## Tuning the distance to the site's neighbours of MgSiN2 (Pna2_1) through the share of N replaced by Se

The distance to the site's neighbours of MgSiN2 (Pna2_1) is to be brought to 1.7797 Å, within 0.0300 Å, by choice of the share of N replaced by Se. Runs at several settings are calculated with PBEsol in the unnamed code. No settings other than 0, 3.12, 6.25 and 12.5 % are accessible for the runs.

First, 12.5 % is tried. This gives 2.3799 Å. Too high a value was returned by the first run, made at an extreme setting. This left settings on a single side, of which 6.25 % was taken next. It gave 2.3369 Å.

The last step went the right way but not far enough, so 0 % is tried next. It gives 1.7618 Å. With this, the target of 1.7797 Å is met within the tolerance, and the search is ended.